Problem: from 10 crystals of space group P3m1, find a crystal with a density of states near the Fermi level of 0.27 states/eV per atom (tolerance 0.01 states/eV per atom). The density of states near the Fermi level is computed with revTPSS in VASP for one candidate at a time. The crystal structures were relaxed beforehand with rev-vdW-DF2. Known mean atomic masses of the candidates:

```
candidate	mean atomic mass (u)
GaInGe2Te5	107.5
InBPN	42.7
InBAsN	53.6
VWSe2S2	76.1
AlBSbN	43.4
AlBPN	20.7
WPbTe2S2	118.4
Mn2PI	66.9
TaWTe3S	129.9
InBSbN	65.3
```

Among crystals of space group P3m1, earlier results show a common trend: the higher the mean atomic mass, the higher the density of states near the Fermi level, in most cases. This trend directs the search.

The calculation for Mn2PI, the first candidate, gives a density of states near the Fermi level of 0.38 states/eV per atom. The value is too high. Moving to a lower mean atomic mass, we calculate AlBSbN, whose mean atomic mass is 43.4 u, and obtain 0.26 states/eV per atom. Its result lies within the tolerance, so this is the crystal that was looked for.